### The strain along [001] under uniaxial stress at which AlIn (P4/mmm) reaches the wanted minimum optical phonon frequency

We looked for the strain along [001] under uniaxial stress that brings the minimum optical phonon frequency of AlIn (P4/mmm) to 96.40 cm⁻¹, with a tolerance of 0.80 cm⁻¹, using PBE in VASP. Our choice was restricted to the settings we could actually run, which were 0, +1.5, +3 and +4.5 %.

The run at 0 % comes out at 100.37 cm⁻¹. The value from the first run, at the extreme setting, was too high. With only one direction left to go, we moved on to +3 %. This run gave 89.60 cm⁻¹. From a straight line through the last two runs we expect the target at about +1.1 %. The nearest setting is +1.5 %, giving 96.93 cm⁻¹. This meets the target of 96.40 cm⁻¹ within the tolerance, which ends the search.